Density of SiGe (R-3m) as a function of strain along [11-20] under uniaxial stress

At which strain along [11-20] under uniaxial stress does the density of SiGe (R-3m) come to 3.736 g/cm³, within 0.005 g/cm³? Runs with PBE in GPAW were made to find out. The set of settings was fixed in advance at -2, -1, 0, +1 and +2 %, so runs could be made at these values only.

The first run, at 0 %, gave 3.784 g/cm³. The result up to this point was too high, and stretching a crystal usually lowers its density. The search therefore went on with +1 %, which gave 3.761 g/cm³.

From the last two runs, a linear estimate pointed to about +2.1 %. At +2 %, the nearest setting available, the result was 3.738 g/cm³. This was close enough to 3.736 g/cm³, and the search was closed after three runs.

A record of all runs, in the order in which they were performed, is given below.

| strain (%) | density (g/cm³) |
|---|---|
| 0 | 3.784 |
| 1 | 3.761 |
| 2 | 3.738 |